PBE calculations in Quantum ESPRESSO are used to find at which biaxial strain in the (100) plane the band gap of BaSrF4 (P4/mmm) equals 6.491 eV, within 0.007 eV. The accessible settings are limited to -1, 0, +1 and +2 %, and no intermediate values can be run.

A first run at +2 % yields 6.341 eV. With the first run at the end of the available range and its result too low, all remaining candidates lie on one side. 0 % is tried next and gives 6.447 eV. From a linear estimate through the last two runs, the target lies near -0.8 %. The run at -1 %, the closest available, gives 6.488 eV. Here the result falls within the tolerance, which concludes the search.